Calculations with PBEsol in Quantum ESPRESSO 7.5 were used to find the biaxial strain in the (001) plane giving BPO4 (I-4) a minimum optical phonon frequency of 213.0 cm⁻¹, within 0.6 cm⁻¹. The set of settings was fixed in advance at 0, +0.75, +1.5 and +2.25 %, so runs could be made at these values only.

At 0 %, the first run gave 225.3 cm⁻¹. After the first run at an extreme setting gave a value that was too high, the search was limited to settings on one side. The result for +1.5 % was 216.9 cm⁻¹. The last two runs, joined by a straight line, met the target near +2.20 %. The next run used +2.25 %, as near as was available, and gave 212.8 cm⁻¹. The result fell within the tolerance, and no further runs were needed.